CoPd (R-3m): setting the density through the choice of biaxial strain in the (0001) plane

Which biaxial strain in the (0001) plane brings the density of CoPd (R-3m) to 10.545 g/cm³, within 0.020 g/cm³? Calculations with MACE-MPA-0 in MACE can answer this. The available settings are limited to -2.25, -1.5, -0.75 and 0 %, so the answer has to be taken from among these.

At 0 %, the calculation gives 10.202 g/cm³. At this point the result is too low. It is known that stretching a crystal usually lowers its density, so the search moves to -0.75 %. This gives 10.315 g/cm³. A straight line through the last two runs reaches the target at about -2.28 %. The nearest available setting is -2.25 %, which gave 10.551 g/cm³. With the result inside the tolerance, the search stops at this point.

The full set of runs, in the order in which they were carried out, is given below.

```json
[
  {"strain (%)": 0, "density (g/cm³)": 10.202},
  {"strain (%)": -0.75, "density (g/cm³)": 10.315},
  {"strain (%)": -2.25, "density (g/cm³)": 10.551}
]
```